Which of the crystals that contain cobalt has the elastic constant C12 we want

The task is to find, among 11 crystals that contain cobalt, a crystal with an elastic constant C12 of 88.81 GPa, to within 2.00 GPa, calculating one candidate at a time with rigid-ion Morse in LAMMPS.

To start with, this is the mean nearest-neighbour distance of each candidate from earlier calculations:

| candidate | structure | mean nearest-neighbour distance (Å) |
|---|---|---|
| Mg5CoO6 | P3m1 | 1.985 |
| CoO | rock salt | 2.121 |
| TiCo2SnO6 | R3 | 1.976 |
| ZnCoO2 | P3m1 | 1.969 |
| Zr2CoNiO6 | R3 | 2.072 |
| Sc2CoSnO6 | P-6m2 | 2.004 |
| Co2Ni3O5 | R-3m | 2.104 |
| Mn3Co2O5 | R-3m | 2.171 |
| ZnCr4CoO8 | F-43m | 1.978 |
| CoSnO3 | R3c | 2.027 |
| Ca3TiCoO6 | R-3c | 2.067 |

For crystals that contain cobalt, earlier results show that the mean nearest-neighbour distance and the elastic constant C12 mostly move in opposite directions, with a larger mean nearest-neighbour distance going along with a lower elastic constant C12, and that guides the search.

The first calculation is for CoO, and the result is 107.06 GPa.

The value lies above the target. A crystal with a larger mean nearest-neighbour distance should help, so Mn3Co2O5 (2.171 Å) is next, giving 88.36 GPa.

So this is the crystal we were looking for.